### Crystals that contain oxygen: search for a given minimum direct gap

The question was which of 9 crystals that contain oxygen has a minimum direct gap of 2.24 eV, within 0.10 eV. We calculated the minimum direct gap for one candidate at a time with vdW-DF-cx in VASP. Structure relaxation had been done in advance, with HSE06. We used the known mean atomic mass of the candidates, listed here.

| candidate | mean atomic mass (u) |
|---|---|
| MgGeO3 (R-3) | 29.0 |
| BaTi2PbO6 (Pmm2) | 53.6 |
| ScTaO4 (P2/c) | 48.3 |
| BaSrTi2O6 (Pmm2) | 41.7 |
| ScVO4 (I4_1/a) | 26.6 |
| BaCaTi2O6 (Pmm2) | 36.9 |
| SnO2 (Pbcn) | 50.2 |
| SnO2 (rutile) | 50.2 |
| InCuO2 (R-3m) | 52.6 |

For crystals that contain oxygen, earlier results indicated that the minimum direct gap is mostly smaller where the mean atomic mass is higher. The choice was guided by this.

For MgGeO3, the first candidate, the result was 4.40 eV.

The value was above the target. We moved to a higher mean atomic mass and took ScTaO4 (48.3 u), which gave 4.14 eV.

This was too high, so a crystal with a higher mean atomic mass came next: BaTi2PbO6, whose mean atomic mass is 53.6 u. It gave 2.22 eV.

It was within the tolerance, so this crystal was the one sought and the search stopped.